Searching crystals that contain indium for a target bulk modulus

The question is which of 11 crystals that contain indium reaches a bulk modulus of 174.03 GPa, within 5.00 GPa. I compute the candidates one by one with PBE in VASP 6.6.1. Earlier calculations provide the formation energy for each candidate, as follows.

| candidate | structure | formation energy (eV/atom) |
|---|---|---|
| InBAsN | P3m1 | -0.026 |
| ScInN2 | P3m1 | -0.775 |
| InPt3 | Cu3Au type | -0.354 |
| Sc2GaInN4 | Cmmm | -0.806 |
| GaIn2P3 | Cmc2_1 | -0.284 |
| InBPN | R3m | -0.147 |
| In2SeS2 | C2 | -0.491 |
| Al2GaInO6 | R3 | -2.314 |
| TiInO3 | cubic perovskite | -2.074 |
| AlIn4SbP4 | Cm | -0.239 |
| MgIn4CdO8 | F-43m | -1.662 |

I chose candidates with this in mind: among crystals that contain indium, earlier results show that the bulk modulus is mostly lower where the formation energy is higher.

My first calculation is for InBPN and gives 124.34 GPa. That is too low, so I take a crystal with a lower formation energy next: Sc2GaInN4, with -0.806 eV/atom. It gives 178.20 GPa. It matches the target of 174.03 GPa, so the search ends with this crystal.